**The band gap of crystals of space group R-3m and the search for a target value**

The question in this part is which of 15 crystals of space group R-3m has a band gap of 2.2 eV, within 0.2 eV, where the band gap is calculated for one candidate at a time with mBJ in VASP. The geometries were not relaxed as part of these calculations, but had been relaxed beforehand with PBEsol. Since the mean atomic mass is already available for every candidate, it is given in the following table.

```
candidate  mean atomic mass (u)
ZrSiO4                       31
ZnGeN2                       42
LiInO2                       38
K2ZnS2O6                     28
Sc3GaN4                      33
NaInO2                       42
MgGeN2                       31
NaCoO2                       28
RbNaI2O8                     41
Ga4InN5                      46
Na6BiP                       47
KCu6AgO4                     49
ZnPb3Se4                    125
ScInN2                       47
KYS2                         48
```

The choice of candidates was guided by earlier results for crystals of space group R-3m, which show that those with a higher mean atomic mass mostly have a smaller band gap. The first calculation was done for NaInO2, and the result is 4.3 eV. The result is too high, which points to a higher mean atomic mass. The next candidate is therefore KCu6AgO4, with a mean atomic mass of 49 u, and it gives 1.2 eV. The result is too low, which points to a lower mean atomic mass. The next candidate is therefore Ga4InN5, with a mean atomic mass of 46 u, and it gives 2.1 eV. That is within the tolerance, which identifies this crystal as the one being searched for.